**Searching crystals that contain phosphorus for a chosen band gap**

Which of 10 crystals that contain phosphorus has a band gap of 0.328 eV, within 0.040 eV? To answer this, we calculate the band gap with LDA in GPAW, one candidate at a time. Before these calculations, the structures had been relaxed with another method, r2SCAN. For each candidate we already know the mean atomic mass, as the following table shows.

| candidate | mean atomic mass (u) |
|---|---|
| AlGaInP3 (P3m1) | 51 |
| In2BSb2P (I-4m2) | 86 |
| GaIn3P4 (P3m1) | 67 |
| AlGaInP3 (P6_3mc) | 51 |
| Ca2PI (R-3m) | 60 |
| AlGaBiP (P3m1) | 84 |
| Ga3AsP2 (Cm) | 58 |
| GaIn2As2P (I-4m2) | 80 |
| B2PN (Pmc2_1) | 17 |
| TaNbAsP (Cm) | 95 |

For crystals that contain phosphorus, a higher mean atomic mass has mostly gone together with a smaller band gap in earlier results. We use this to decide which candidate to try. We begin with GaIn2As2P. Its band gap comes out as 0.000 eV. That is too low, so the next candidate should have a lower mean atomic mass: GaIn3P4, at 67 u. It gives 0.307 eV. Since the result lies within the tolerance of the target, this is the crystal we were searching for.